### Screening of films that contain scandium for a wanted band gap

Calculations with PBE in VASP are made for one candidate at a time, to find which of 11 films that contain scandium has a band gap of 0.6 eV within 0.1 eV. Values of the mean nearest-neighbour distance, obtained in earlier calculations, are given for each candidate in the following table.

\begin{tabular}{lrrr}
\hline
candidate & crystal structure & film & mean nearest-neighbour distance (Å) \\
\hline
ScCuP2(100) & P4/nmm & 5.4 Å & 2.4449 \\
ScB2N3(110) & C2/m & 7.6 Å & 1.5170 \\
YScN2(100) & P4/nmm & 10.1 Å & 2.1968 \\
Sc2AlN3(001) & Immm & 13.9 Å & 2.1081 \\
YScSb2(001) & – & 12 Å, Y at the surface & 2.9563 \\
ScAl2Ga3N6(10-10) & P31m & 9.8 Å & 1.8913 \\
ScTiN2(010) & Pmmn & 6.6 Å & 2.1196 \\
Y2ScAlN4(11-20) & R-3m & 4.9 Å & 2.1180 \\
ScAlO3(001) & C2/m & 6.4 Å & 1.9345 \\
ScCuS2(11-20) & P3m1 & 9.4 Å & 2.3296 \\
Sc5InN6(010) & Cmmm & 13.7 Å & 2.2176 \\
\hline
\end{tabular}

Earlier results for films that contain scandium show that a larger mean nearest-neighbour distance mostly goes with a smaller band gap. This is used to guide the choice. A band gap of 0.4 eV is obtained for the first candidate, Y2ScAlN4(11-20). Too low a value is obtained, so the search moves to a smaller mean nearest-neighbour distance. For Sc2AlN3(001), with 2.1081 Å, the result is 0.7 eV. The target value of 0.6 eV is reached with this crystal, after two runs in total.